Looking through magnesium-doped crystals for a given maximum gap near the Fermi level

Among 12 magnesium-doped crystals, I searched for one with a maximum gap near the Fermi level of 0.94 eV, within 0.10 eV. The calculations used r2SCAN in the unnamed plane-wave code, one candidate per run. Earlier calculations give the distance to the site's neighbours of each candidate. Here they are:

```
candidate   crystal structure                                                             defect  mean distance to neighbours (Å)
LiAuTe                   Fddd                                         Mg-doped, cell of 24 atoms                           2.7163
Al3Ga4Sb7                 R3m                                         Mg-doped, cell of 42 atoms                           2.7614
Si3Ge                    P3m1                                         Mg-doped, cell of 36 atoms                           2.5770
In6AsP5                  C222                                         Mg-doped, cell of 24 atoms                           2.5425
Na2O             antifluorite                                         Mg-doped, cell of 48 atoms                           2.0792
BaSi2                    Pnma                                         Mg-doped, cell of 24 atoms                           2.6826
SiC                    P6_3mc                                         Mg-doped, cell of 48 atoms                           2.1024
ZrO2                   P2_1/c                                         Mg-doped, cell of 24 atoms                           2.1797
LiCr3O8                  Pnnm                                         Mg-doped, cell of 48 atoms                           2.0762
LiC                      Immm  Mg-doped, −1% biaxial strain in the (001) plane, cell of 64 atoms                           2.3374
ZnSiN2                  I-42d                                         Mg-doped, cell of 40 atoms                           2.0571
AlGa2In2P5                 Cm                                         Mg-doped, cell of 30 atoms                           2.5034
```

Among magnesium-doped crystals, a larger distance to the site's neighbours mostly goes with a smaller maximum gap near the Fermi level. That is what earlier results show. It guided my choice here. I started with Mg-doped ZrO2, which gives 3.35 eV. The result is above the target. I moved to a crystal with a larger distance to the site's neighbours, Mg-doped BaSi2 with 2.6826 Å. It comes out at 0.61 eV. A straight line through the last two points suggests a distance to the site's neighbours of about 2.6220 Å. So I took Mg-doped Si3Ge, at 2.5770 Å, the closest remaining match. That gives 0.44 eV. With Mg-doped Si3Ge, the rule of thumb failed. Other factors besides distance to the site's neighbours matter here. We need to go up, so we try Mg-doped AlGa2In2P5, whose distance to the site's neighbours of 2.5034 Å is smaller. The calculation gives 1.82 eV. From the last two runs, a linear estimate gives a distance to the site's neighbours of roughly 2.5503 Å. Mg-doped In6AsP5 has 2.5425 Å, the nearest of those left. The result is 1.00 eV. So this is the crystal that meets 0.94 eV.